The uniaxial stress of TiN (rock salt) depends on the strain along [110] under uniaxial stress. Target: -2.625 GPa, tolerance 0.500 GPa. Each run is an r2SCAN calculation in VASP. The calculations cover -1, -0.5, +0.5 and +1 %. No other settings are available.

Run 1 at -1 % gives -4.793 GPa. The value so far is too low. Since more stretching needs more tensile stress, the next setting is +0.5 %. It gives 2.303 GPa. By a straight line through the last two results, the target lies at about -0.54 %. Closest setting: -0.5 %. It gives -2.361 GPa. This falls within the tolerance, and the search is done.